The task is to determine the strain along [001] under uniaxial stress at which the uniaxial stress of Si3GeSn2 (Imm2) reaches 0.742 GPa, within 0.080 GPa. This is addressed by calculations with GFN1-xTB in tblite. Calculations are available only at the following settings: -1.6, -0.8, +0.8 and +1.6 %.

The starting point is +0.8 %. The result there is 0.404 GPa.

At this stage the result is too low. It is known that more stretching needs more tensile stress. The search therefore moves to +1.6 %, where the value is 0.788 GPa. The result agrees with the target of 0.742 GPa within the tolerance, so no further runs are needed.